Using PBEsol in VASP 6.6.1, we search for the share of Si replaced by Sn at which the formation energy of SiSeS (P1) equals −0.4676 eV/atom, give or take 0.0100 eV/atom. Calculations are available only at 0, 25, 50, 75 and 100 %, so the answer has to be one of these settings.

The search opens with a run at 100 %, which gives −0.2887 eV/atom. Too high at the outermost setting: the remaining candidates all lie on one side. Moving to 50 %, we obtain −0.4256 eV/atom. A straight line through the last two runs reaches the target at about 35 %. The nearest available setting is 25 %, which gives −0.4741 eV/atom. The result is therefore acceptable and no further runs are needed.